We look for a crystal with a maximum zone-centre phonon frequency without LO shift of 455.97 cm⁻¹ within 10.00 cm⁻¹ among 11 crystals that contain phosphorus. Each candidate gets its own PBEsol calculation in VASP. For each candidate, the table gives the volume per atom known from earlier calculations.

```
candidate   structure  volume per atom (Å³)
GaIn3As2P2       Pmm2                25.352
Ga3In3AsP5       P3m1                23.143
Al2In2Bi3P       Pmm2                31.319
Ga6Sb2AsP3       P3m1                23.230
CaCuP           P-62m                16.838
GaInBP3          Imm2                18.449
AlGa4As4P        Imm2                22.195
NaBeP        P6_3/mmc                16.892
Ga4Sb2AsP          Pm                24.692
BaPI               Cc                34.846
GaP              R-3m                20.157
```

Earlier results for crystals that contain phosphorus show that those with a larger volume per atom mostly have a lower maximum zone-centre phonon frequency without LO shift. We use this to guide the choice.

A first calculation for Ga4Sb2AsP yields 339.71 cm⁻¹.

Since the value is too low, we choose GaInBP3, with a smaller volume per atom of 18.449 Å³, and obtain 625.74 cm⁻¹.

A straight line through the last two results places the target at a volume per atom of about 22.154 Å³. Among the remaining candidates, AlGa4As4P comes nearest, with 22.195 Å³, and gives 411.81 cm⁻¹.

Fitting a straight line to the last two results places the target at a volume per atom of about 21.422 Å³. GaP, at 20.157 Å³, is the closest of those left, and its result is 458.80 cm⁻¹.

This meets the target 455.97 cm⁻¹, so this crystal is the one we look for. The search ends after four runs.